This section records a search among 8 crystals that contain silicon for one with a longitudinal speed of sound of 6.248 km/s, within 0.100 km/s. Each candidate was calculated in turn with PET-OMat-S in UPET. Below, each candidate is listed with its known mean atomic mass.

| candidate | structure | mean atomic mass (u) |
|---|---|---|
| Si6SnC | R3m | 37.4 |
| HfNbSi2 | R-3m | 81.9 |
| Si5PbC6 | P3m1 | 35.0 |
| Co2PtSi6 | P-3m1 | 53.5 |
| Ti2CoSi | F-43m | 45.7 |
| FeCoSiGe | P4mm | 53.9 |
| Si14GeC | P3m1 | 29.9 |
| Si3Ge3N8 | C2 | 29.6 |

For crystals that contain silicon, earlier results indicate that a higher mean atomic mass mostly goes with a smaller value of longitudinal speed of sound, and I chose the candidates with this in mind. The first candidate is Si6SnC, and its longitudinal speed of sound comes out as 6.966 km/s. Too high, so I looked for a higher mean atomic mass and took Ti2CoSi (45.7 u). The result is 6.212 km/s. This crystal is the one I was looking for.